Identifying a crystal with a set band gap among crystals of space group R-3c

The aim is a band gap of 0.805 eV (within 0.200 eV) among 13 crystals of space group R-3c. LDA calculations in Quantum ESPRESSO treat one candidate at a time. Prior to these calculations, the geometries were relaxed using PBE. Each candidate's mean atomic mass, available beforehand, is tabulated below.

```
candidate,mean atomic mass (u)
ScBO3,21
AlInO3,38
Ti2O3,29
InBO3,35
AlGaO3,29
YAlO3,33
AlBO3,17
Al2O3,20
LaGaO3,51
ZnWO3,59
GaBO3,26
LaAlO3,43
In2O3,56
```

For crystals of space group R-3c, earlier results show that a higher mean atomic mass mostly goes with a smaller band gap. This trend guides the choice of the next candidate.

Starting with GaBO3 yields 3.711 eV. Since the value is too high, LaAlO3 is tried next, having a higher mean atomic mass of 43 u. It yields 3.966 eV. This departure for LaAlO3 shows that mean atomic mass does not fully determine the outcome. We continue with the remaining candidates. Next is ZnWO3, whose mean atomic mass of 59 u is higher. Its result is 0.000 eV. From a straight line through the two latest points, the target lies near a mean atomic mass of 56 u. We calculate In2O3, at 56 u, and obtain 0.832 eV. This crystal is the one sought, and the search ends after four runs.